At which biaxial strain in the (10-10) plane does MnCO3 (R-3c) reach a volume per atom of 10.14 Å³, within 0.02 Å³? We settle this with r2SCAN calculations done in VASP 6.6.1. The setup allows runs at -1, 0, +1 and +2 % only, and nothing in between.

Our first calculation was done at 0 %. It gives 10.21 Å³.
Our current value was too high. Physics helps here: stretching a crystal usually gives it more volume. That fixes the side of the next setting, -1 %, and the run there gave 10.09 Å³.
We stopped here with no setting inside the tolerance. The results for -1 % and 0 %, two neighbouring settings, lie on either side of 10.14 Å³. The closest is -1 % with 10.09 Å³, and a straight line between the two points reaches the target near -0.6 %.